We search 15 crystals that contain silicon for one with a minimum direct gap of 2.794 eV, within 0.200 eV, and calculate each candidate in turn with HSE06@PBE in GPAW 26.7.0. A relaxation with PBE provides the crystal structures for these calculations.

We start from the mean atomic mass, already known for all candidates:

```
candidate      structure  mean atomic mass (u)
ZrHfSiGeO8           I-4                 41.54
Ba2AgSi3            Fddd                 77.80
In2SiGeO7             Cm                 40.21
SiGe2SnO8             P3                 35.00
Zn2SiO4           I4/mmm                 31.83
In4SiGe3O14         R-3m                 42.24
Si3Se2O4              C2                 34.02
Si4Sn                 Cm                 46.21
SiC          zinc blende                 20.05
Zr5SiN8              I-4                 42.59
SiGe3S8               C2                 41.87
Si9C                 I-4                 26.48
In2SiGeO7             Pm                 40.21
SiGePb2C4           P3m1                 70.39
Si9SnC2               P3                 32.96
```

We choose candidates using a trend from earlier results for crystals that contain silicon: where the mean atomic mass is higher, the minimum direct gap is mostly smaller. We begin with SiGe3S8 and obtain a minimum direct gap of 3.055 eV. Too high, so we pick Zr5SiN8, with a higher mean atomic mass of 42.59 u, and get 2.527 eV. We need a higher result, so we take In4SiGe3O14, with a lower mean atomic mass of 42.24 u. The calculation gives 2.762 eV. This crystal matches the target of 2.794 eV, and the search ends.